# Searching crystals that contain phosphorus for a set Young's modulus

The task was to find, among 9 crystals that contain phosphorus, one whose Young's modulus was 67.81 GPa within 2.00 GPa. Candidates were calculated one at a time with PET-OMat-S in UPET 0.3.1.

Values of volume per atom for all candidates were already available from earlier calculations:

```
candidate   structure  volume per atom (Å³)
AlInAsP        Pmn2_1                 24.86
BeGeAsP            Pm                 19.02
Al5InAs4P2       Pmm2                 23.49
Ga2In2BiP3         Cm                 26.37
V3AsP2           Cmcm                 14.02
Ti2AlPd2P         R3m                 17.21
Sr2CdP2          Ibam                 27.68
GaInAsP        Pmn2_1                 25.06
Al4AsP3          Amm2                 21.50
```

For crystals that contain phosphorus, a larger volume per atom had mostly come with a lower Young's modulus in earlier results, so the search followed that trend. The Young's modulus of AlInAsP, the first candidate, was 88.50 GPa. Since the result was too high, we chose Ga2In2BiP3, with a larger volume per atom of 26.37 Å³. It gave 67.68 GPa. This was the crystal the search had been looking for, found after two runs.